# Finding the biaxial strain in the (001) plane that gives WMoO6 (P4/mmm) the wanted volume per atom

The aim here is to find the biaxial strain in the (001) plane at which WMoO6 (P4/mmm) has a volume per atom of 13.79 Å³, within 0.02 Å³. The calculations use PBEsol in the unnamed plane-wave code. Keep in mind that results exist only at 0, +0.5, +1 and +1.5 %.

Starting at 0 %, we get 13.65 Å³. The value so far is too low. Since stretching a crystal usually gives it more volume, the next setting to try is +0.5 %, which gives 13.78 Å³. It is within the tolerance, so the search is done after two runs.